Finding a wanted elastic constant C33 among crystals of three elements

Target: an elastic constant C33 of 157.44 GPa, within 10.00 GPa. The candidates are 8 crystals of three elements. Their elastic constant C33 is calculated one by one with SevenNet-l3i5 in SevenNet.

The volume per atom of every candidate is known from earlier calculations. It is listed below.

| candidate | volume per atom (Å³) |
|---|---|
| Ta2NbN3 (P-6) | 11.72 |
| In3SbAs2 (P3m1) | 31.96 |
| AlInO3 (R-3c) | 10.26 |
| CoPtSi4 (P4/mmm) | 14.27 |
| TiCuSb (P6_3/mmc) | 16.88 |
| Ge3Sn3N8 (P-6) | 14.87 |
| HfTi2C3 (I4/mmm) | 11.12 |
| Zr6BiSb (P-6m2) | 22.82 |

Earlier results for crystals of three elements show a trend. Those with a larger volume per atom mostly have a lower elastic constant C33. This guides the choice. The rule applies only to crystals of three elements.

A first calculation for HfTi2C3 gives 510.26 GPa.

Too high. The next pick is Zr6BiSb, whose volume per atom is larger, at 22.82 Å³. The result is 161.09 GPa.

This crystal is the one sought. The search ends.